**Screening crystals of space group R3m that contain antimony for a given lattice parameter a**

The aim is to find which of 14 crystals of space group R3m that contain antimony has a lattice parameter a of 4.4933 Å, within 0.0200 Å. The lattice parameter a is calculated for one candidate at a time with rSCAN in VASP 6.6.1. The table lists the mean atomic mass of the candidates, which is already available.

| candidate | mean atomic mass (u) |
|---|---|
| InAlSb2 | 96 |
| Ga3In2Sb4P | 96 |
| AlInSbN | 69 |
| AlSbAsN | 59 |
| AlBSbAs | 59 |
| Ga2SbAs | 84 |
| Al2GaInSb4 | 91 |
| Al3In2Sb4P | 83 |
| Al3InSb4 | 85 |
| Al3GaSb2As2 | 68 |
| GaHgSbSe | 118 |
| GaAlSb2 | 85 |
| GaHgSbTe | 130 |
| BiSb | 165 |

For crystals of space group R3m that contain antimony, earlier results indicate that the lattice parameter a is mostly larger when the mean atomic mass is higher. This rule guided the next choice.

Starting with Al3In2Sb4P, the calculated lattice parameter a is 4.3765 Å.

The value is below the target, and InAlSb2, with a higher mean atomic mass of 96 u, is tried next. It gives 4.5025 Å.

This is the crystal being searched for, and the search ends after two runs.